So, for HfPtSe4 (P2/m): which biaxial strain in the (100) plane brings its volume per atom to 22.413 Å³, to within 0.040 Å³? We'll work it out with PBE+D3(BJ), using GPAW. We can only run it at -1.6, -0.8, 0, +0.8 and +1.6 %, so those are the settings to pick from.

Starting at +1.6 %, we get 22.759 Å³.

We know that stretching a crystal usually gives it more volume. With the current value too high, the sensible next step is 0 %, and that gives 22.397 Å³.

This is close enough to 22.413 Å³, within the tolerance, so the search is done after two runs.

Interpolated between the runs, the setting for exactly 22.413 Å³ would be around +0.071 %.